At which pressure does Ta (bcc) have a Fermi velocity of 6.113 ×10⁵ m/s? A deviation of up to 0.008 ×10⁵ m/s is accepted. The search uses revPBE calculations run in Elk 10.4.9. Each crystal structure was first relaxed with PBEsol. The present values were calculated afterwards. Only the settings 0, 1.5, 3 and 4.5 GPa are available for runs.

The search starts at 1.5 GPa. The result is 6.161 ×10⁵ m/s. The result lies above the target. The direction of change is not yet known. A second run follows at 3 GPa. It gives 6.212 ×10⁵ m/s. The last two results define a straight line. It meets the target near 0.1 GPa. The next run is at 0 GPa, the nearest available setting, and gives 6.110 ×10⁵ m/s. The condition is fulfilled. No further runs are needed.